Tuning the density of GaP (zinc blende) by pressure

Task: find the pressure at which GaP (zinc blende) has a density of 4.20 g/cm³ (tolerance 0.01 g/cm³). Calculations are run with PBEsol in ABINIT. Only the settings 0, 0.5, 1 and 2 GPa are available for calculation.

The search begins at 0 GPa, which gives 4.15 g/cm³. Result so far: too low. It is known that pressure raises the density. Accordingly, 0.5 GPa was run next and gave 4.18 g/cm³.

The linear estimate is about 0.83 GPa. Nearest setting: 1 GPa. Result: 4.20 g/cm³. At 1 GPa, 4.20 g/cm³ lies within the tolerance. The search ends after three runs.